# Memo: strain along [001] under uniaxial stress needed to reach a target uniaxial stress for BaSrHfTiO6 (Cm)

To find the strain along [001] under uniaxial stress that brings the uniaxial stress of BaSrHfTiO6 (Cm) to 2.25 GPa (within 0.50 GPa), a series of PBE calculations was run in VASP. Runs are available only at -2, -1, +1 and +2 %.

At -2 %, the starting point, the result is -5.02 GPa. Current result: too low. It is known that more stretching needs more tensile stress. That points to +1 %, which gives 2.35 GPa. Since this is within tolerance, the search ends after two runs.